## Finding a crystal with a given minimum direct gap among crystals of space group Pnma

Which of 10 crystals of space group Pnma has a minimum direct gap of 2.9 eV, within 0.2 eV? To answer this, r2SCAN calculations are run in Quantum ESPRESSO on one candidate after another. The geometries were taken from an earlier relaxation with PBEsol.

The mean atomic mass of every candidate is already known and is listed in the following table.

| candidate | mean atomic mass (u) |
|---|---|
| SrSi2 | 47.9 |
| Rb2S | 67.7 |
| CaH2 | 14.0 |
| YAlO3 | 32.8 |
| TiO2 | 26.6 |
| BaSi2 | 64.5 |
| SrCaO2 | 39.9 |
| Sr2Si | 67.8 |
| ZnSiO3 | 28.3 |
| Ca2Si | 36.1 |

The choice was guided by a trend seen in earlier results for crystals of space group Pnma, namely that a higher mean atomic mass mostly comes with a smaller minimum direct gap.

Starting with SrCaO2, the calculated minimum direct gap is 3.7 eV. This is too high, so a crystal with a higher mean atomic mass is tried next: BaSi2, whose mean atomic mass is 64.5 u. It gives 1.0 eV. By a linear estimate from the last two runs, the target lies at a mean atomic mass of about 47.2 u. The calculation for the nearest remaining candidate, SrSi2 with 47.9 u, gives 1.0 eV. Within the three runs that were made, no crystal reached the target. The remaining window for the mean atomic mass, bounded by 39.9 u below and 47.9 u above, follows from the results and from the rule that directed the search, and none of the untried candidates lies inside it. The nearest value obtained was that of SrCaO2, 3.7 eV.